Using the biaxial strain in the (111) plane to bring the mean nearest-neighbour distance of Ni2SiO4 (spinel) to a chosen value

We used LAMMPS with rigid-ion Morse to work out which biaxial strain in the (111) plane gave Ni2SiO4 (spinel) a mean nearest-neighbour distance of 1.755 Å, allowing 0.001 Å either way. Only the settings -2.4, -1.2, 0, +1.2 and +2.4 % are admissible for the calculations.

We started at 0 % and got 1.763 Å. At this point the value was too high. We knew that stretching a crystal usually moves its atoms apart, so we moved to -1.2 %, which gave 1.754 Å. This was close enough to 1.755 Å, so no further runs were needed. Interpolated between the runs, the exact value of 1.755 Å sat at about -1.07 %.